### Crystals of space group P3m1: selection of a crystal with a given mean nearest-neighbour distance

Among 14 crystals of space group P3m1, a crystal with a mean nearest-neighbour distance of 2.02 Å ± 0.02 Å is sought. Candidates are calculated one after another using CP2K 2026.2 at the PBE+D4 level. For guidance, the mean atomic mass of every candidate, known in advance, is tabulated below.

```
candidate    mean atomic mass (u)
Cd2PCl                       72.8
GaInSeS                      73.9
Al2PN                        24.7
Cd6Se5S                      91.8
GaInAs2                      83.6
ZnCd5Se3S3                   80.0
Al2SbP                       51.7
Al2GaSb2As                   73.7
AlGa2As3                     65.2
ZnCdTe2                     108.2
Ga4As3P                      66.8
AlBN2                        16.5
LiGaSeS                      46.9
Zn5HgTe4Se2                  99.7
```

In earlier results for crystals of space group P3m1, the mean atomic mass and the mean nearest-neighbour distance mostly rise together: a higher mean atomic mass goes with a larger mean nearest-neighbour distance. This trend is used in selecting the next candidate.

1. The search begins with GaInSeS, giving 2.51 Å.
2. As the last result is too high, AlBN2, with a lower mean atomic mass (16.5 u), was calculated next and gave 1.65 Å.
3. Joining the last two results by a straight line, the target corresponds to a mean atomic mass of approximately 41.2 u. The calculation for LiGaSeS, the nearest remaining candidate at 46.9 u, gave 2.40 Å.
4. A linear estimate from the last two points places the target near a mean atomic mass of 31.5 u. The closest remaining candidate is Al2PN, at 24.7 u, which yielded 2.02 Å.

The value falls within the tolerance, so the search was stopped at this crystal.